To see where the volume per atom of Al3Ga3In2N8 (Cm) comes to 12.426 Å³ within 0.004 Å³, I varied the strain along [001] under uniaxial stress and calculated each case with PBE in VASP 6.6.1. Any run I do has to be at one of 0, +0.5, +1 and +1.5 %, as no other settings are possible.

At 0 %, the first result was 12.340 Å³.

The last result was too low, and since stretching a crystal usually gives it more volume, +0.5 % was the sensible next setting. That run gave 12.369 Å³.

A straight line through the last two runs reaches the target at about +1.48 %. The nearest setting I could use was +1.5 %, and it gave 12.428 Å³.

This is close enough to 12.426 Å³, and the search ended with that run.